The goal is a work function of 1.7 eV, within 0.1 eV. We test 13 films with (101) faces that contain oxygen one by one, using PBEsol in VASP 6.6.1. For each candidate, the mean nearest-neighbour distance is known from earlier calculations. The values are as follows.

| candidate | crystal structure | film | mean nearest-neighbour distance (Å) |
|---|---|---|---|
| Sm2SbO2(101) | I4/mmm | 3.7 Å | 2.3834 |
| Li4WO4(101) | I4/m | 11.6 Å | 1.9083 |
| CuO(101) | P4_2/mmc | 5.0 Å | 1.8368 |
| Ce2BiO2(101) | I4/mmm | 3.8 Å | 2.3830 |
| La2BiO2(101) | I4/mmm | 11.6 Å | 2.4989 |
| PtO(101) | P4_2/mmc | 8.0 Å | 2.0018 |
| Ag3NO2(101) | – | 8 Å, N at the surface | 2.0400 |
| Sm2TeO2(101) | I4/mmm | 3.8 Å | 2.3538 |
| Gd2BiO2(101) | I4/mmm | 7.4 Å | 2.3963 |
| TlNi2SO(101) | – | 7 Å, O at the surface | 2.1248 |
| FeO(101) | P4_2/mmc | 4.8 Å | 1.8647 |
| Cu3SeO2(101) | – | 8 Å, Se at the surface | 1.9666 |
| Ag3CO2(101) | – | 8 Å, C at the surface | 2.0219 |

In earlier results for films with (101) faces that contain oxygen, a smaller work function mostly comes with a larger mean nearest-neighbour distance. Candidates are chosen with this in mind.

The first candidate is FeO(101). Its work function comes out at 5.2 eV. This is too high, so a crystal with a larger mean nearest-neighbour distance is next: La2BiO2(101), with 2.4989 Å. It gives 1.7 eV. This is the crystal sought. In total, two runs were made.